## Cr2WMoN4 (Cm): reaching a target volume per atom by varying the biaxial strain in the (100) plane

We want to find the biaxial strain in the (100) plane at which the volume per atom of Cr2WMoN4 (Cm) reaches 9.548 Å³, within 0.030 Å³. To answer this, we run PET-OMat-S calculations in UPET. Calculations can be run only at the settings -2.4, -1.2, 0, +1.2 and +2.4 %.

Our starting point is 0 %. There the result is 9.227 Å³.

The result is too low. Physics helps with the next choice here: stretching a crystal usually gives it more volume. Following this, we move to +2.4 %, which gives 9.530 Å³. This is within the tolerance, so the search ends here.